The volume per atom of Ni3PtSi4 (Pm) as a function of biaxial strain in the (001) plane

At which biaxial strain in the (001) plane does the volume per atom of Ni3PtSi4 (Pm) reach 12.832 Å³, within 0.020 Å³? I answer this question with calculations using r2SCAN in VASP 6.6.1. Calculations are available only at the following settings: -0.75, 0, +0.75 and +1.5 %.

At +1.5 %, the starting point, the result is 12.934 Å³.

It is known that stretching a crystal usually gives it more volume. With the current value too high, this points me towards 0 %, where the result is 12.730 Å³.

From the last two runs, a linear estimate puts the target at roughly +0.75 %. At +0.75 %, the nearest available setting, the result is 12.831 Å³.

This lies within the tolerance of the target, so I end the search here, after three runs.